To find a crystal with an effective hole mass of 0.54 mₑ, within 0.03 mₑ, candidates from a set of 11 crystals of four elements are calculated one by one. The calculations use PW91 in GPAW. The following table collects the band gap of the candidates, as found in earlier calculations.

```
candidate,band gap (eV)
Li2ZrWO6 (R3),3.2
Lu2ScAlO6 (P4/mmm),2.7
YScAlN3 (P3m1),0.4
BeCdSeS (R3m),1.8
AlGaInP3 (Imm2),1.3
Y2AlGaO6 (R-3),4.6
Sr2P2CCl2 (C2/m),1.6
ScAlInN3 (P3m1),1.7
Li2AsPSe4 (P1),0.6
Al4Sb2AsP (Pm),0.8
Na2YTe2F (Cmmm),1.0
```

Earlier results for crystals of four elements show that those with a larger band gap mostly have a larger effective hole mass. This guides the choice of candidates.

Na2YTe2F is calculated first, with a result of 0.68 mₑ.

That is above the target. The next candidate therefore has a smaller band gap: Li2AsPSe4, at 0.6 eV, which gives 0.54 mₑ.

This crystal fits the search, and no further candidates are needed.